For Ta (bcc), which share of Ta replaced by W gives a density of 18.020 g/cm³, to within 0.100 g/cm³? Calculations with EAM, run in LAMMPS, will tell us. Calculations are possible at 0, 25, 50, 75 and 100 %, but not at any setting in between.

A first run at 0 % yields 16.684 g/cm³. At the extreme setting the value is too low. With no setting further out to try, the search has to continue on the opposite side, and 50 % is the next candidate. Its result is 18.058 g/cm³. The target of 18.020 g/cm³ is met within the tolerance, and the search ends here.